The task was to find the biaxial strain in the (110) plane at which the density of LuH2 (fluorite) reached 9.284 g/cm³, within 0.020 g/cm³. This was answered with calculations using r2SCAN+D3(BJ) in VASP. Runs could be carried out only at -0.75, 0, +0.75 and +1.5 %.

The search began with a run at 0 % and a result of 9.486 g/cm³.

The result was too high, and it is known that stretching a crystal usually lowers its density. The search therefore moved to +0.75 %, which gave 9.380 g/cm³.

From the last two runs, a linear estimate placed the target near +1.43 %. We used the closest available setting, +1.5 %, and obtained 9.275 g/cm³.

This was close enough to the target, and we stopped the search at that point.